### Tuning the density of K2PdCl4 (P4/mmm) by biaxial strain in the (001) plane

We look for the biaxial strain in the (001) plane that brings the density of K2PdCl4 (P4/mmm) to 2.635 g/cm³, within 0.004 g/cm³, calculating each setting with r2SCAN in VASP 6.6.1. We can only run the calculations at -0.75, 0, +0.75 and +1.5 %.

First setting: 0 %. Result: 2.664 g/cm³. So far the result is too high. We know that stretching a crystal usually lowers its density, so the next run uses +1.5 %. It gives 2.610 g/cm³. Following a straight line through the two latest results, the target should lie near +0.81 %. The run at +0.75 %, the nearest setting, gives 2.637 g/cm³. The value lies within the tolerance of the target, so no further runs are needed.